## How to set the biaxial strain in the (0001) plane so that Li2ZrN2 (P-3m1) reaches a chosen phonon-limited electron mobility at 300 K in the strained plane

To find the biaxial strain in the (0001) plane that brings the phonon-limited electron mobility at 300 K in the strained plane of Li2ZrN2 (P-3m1) to 72.42 cm²/(V s) (within 2.00 cm²/(V s)), I ran a series of PBEsol calculations with Quantum ESPRESSO. The mobility also draws on other calculations: HSE06 bands from VASP, and GGA electron–phonon couplings from Quantum ESPRESSO. Only the following settings are available for the runs: -1.6, -0.8, 0, +0.8 and +1.6 %.

The first run, at 0 %, gives 53.66 cm²/(V s).

Too low, but a single run doesn't show the trend. A second run at +0.8 % gives 44.37 cm²/(V s).

A straight line through the last two runs reaches the target at about -1.62 %. The nearest available setting is -1.6 %, which gives 73.77 cm²/(V s).

That is within the tolerance, so the search stops here.